At which pressure does the lattice parameter a of Al2SbAs (P-4m2) reach 4.172 Å, within 0.004 Å? This was determined with r2SCAN calculations in GPAW 26.7.0. Only the settings 0, 1, 2, 3 and 4 GPa were accessible in the calculations.

The first run, at 0 GPa, gives 4.190 Å. Because pressure usually shortens the lattice parameters, a result that is too high points to 1 GPa as the next setting. That run gives 4.169 Å. With this value inside the tolerance, the search is complete.